The aim was to find the thickness of a film with (100) faces at which the minimum direct gap of Te2Se (C2) reached 0.37 eV, within 0.02 eV. This was done with LDA+SOC calculations in VASP 6.6.1. These calculations were based on structures that had earlier been relaxed with PBEsol. Only the settings 7.2, 10.8, 14.4 and 18 Å were available for the runs.

The first value obtained, at 10.8 Å, was 0.49 eV. The value was too high. Since one run alone did not show which way to go, a second run followed at 7.2 Å, giving 0.73 eV. That step moved away from the target, and a run on the other side, at 18 Å, gave 0.28 eV. The target lay between the results at 10.8 Å and 18 Å, so the next run was made at 14.4 Å, which gave 0.36 eV. That value was close enough to 0.37 eV, and no further runs were made. In total the search took four runs.